## Finding the share of S replaced by Se that gives ZrHf2S6 (single layer) the wanted ionisation energy

We're searching for the share of S replaced by Se that gives ZrHf2S6 (single layer) an ionisation energy of 5.771 eV, plus or minus 0.040 eV, by running PBEsol in VASP 6.6.1 at several settings. The set of possible runs is limited to 0, 16.7, 58.3, 91.7 and 100 %.

The first run, at 100 %, gives 5.475 eV.

So the opening run was at the edge of the range, and it gave too low a value. There is no room to go further out, which means every remaining candidate is on one side. We take 58.3 % next and get 5.777 eV.

At 58.3 %, with 5.777 eV, we're within the tolerance, and we can stop after two runs.

If we interpolate between the runs, exactly 5.771 eV would come at about 59.13 %.